# Choosing the biaxial strain in the (0001) plane for a wanted volume per atom of GaInTeSe (R3m)

Aim: find the biaxial strain in the (0001) plane at which GaInTeSe (R3m) has a volume per atom of 30.44 Å³, within 0.09 Å³, using PBE+D3(BJ) in VASP. Runs are possible only at -2.4, -1.2, 0, +1.2 and +2.4 %.

The first run, at 0 %, gives 29.55 Å³. Stretching a crystal usually gives it more volume. With the current value too low, the next setting is +2.4 %, which yields 30.44 Å³. With this result inside the tolerance, the search is complete.